## Locating a crystal with a chosen elastic constant C33 among crystals that contain calcium

This protocol describes a search through 13 crystals that contain calcium for an elastic constant C33 of 89.61 GPa, within 6.00 GPa. The candidates are calculated one by one with UPET at the PET-OMAD-S level.

We begin from values obtained in earlier calculations. The mean nearest-neighbour distance of each candidate is shown below.

```
candidate           mean nearest-neighbour distance (Å)
CaCd2P2 (P-3m1)                                  2.6679
Ca2MgTe3 (P-3m1)                                 3.0522
SrCa4S5 (R-3m)                                   2.8396
CaRu2Ge2 (I4/mmm)                                2.5830
CaTl2Sn (P4/mmm)                                 3.3260
CaZnSbF (P4/nmm)                                 2.5358
CaRu2P2 (I4/mmm)                                 2.4773
CaZn2As2 (P-3m1)                                 2.5982
BaCaPd4P4 (I4/mmm)                               2.5559
CaMgGe2O6 (R-3)                                  1.9401
CaAlSiH (P3m1)                                   2.0887
Ca4P2O (I4/mmm)                                  2.5043
CaC2 (I4/mmm)                                    1.6866
```

Earlier results for crystals that contain calcium show that those with a larger mean nearest-neighbour distance mostly have a lower elastic constant C33. This guides the choice of the next candidate.

1. The first candidate is CaRu2P2. Its elastic constant C33 comes out as 114.44 GPa.
2. That is too high, so a crystal with a larger mean nearest-neighbour distance is next: CaCd2P2, with a mean nearest-neighbour distance of 2.6679 Å. It gives 89.08 GPa.

This crystal is therefore the one we were looking for, and the search ends after two runs.